# Finding the share of In replaced by Al that gives GaIn2As3 (Imm2) the wanted lattice parameter a

We look for the share of In replaced by Al that brings the lattice parameter a of GaIn2As3 (Imm2) to 4.28 Å, with a tolerance of 0.01 Å. The calculations use MACE-MPA-0 as implemented in MACE. We can run calculations at 0, 25, 50, 75 and 100 %, and at no other settings.

A first calculation at 25 % yields 4.22 Å. This is too low, and a single run does not show which way to go, so a second run follows at 75 %. It gives 4.11 Å. The result went in the wrong direction. A run at 0 %, on the other side, gives 4.27 Å. This is close enough to the target of 4.28 Å, within the tolerance, and the search ends after three runs.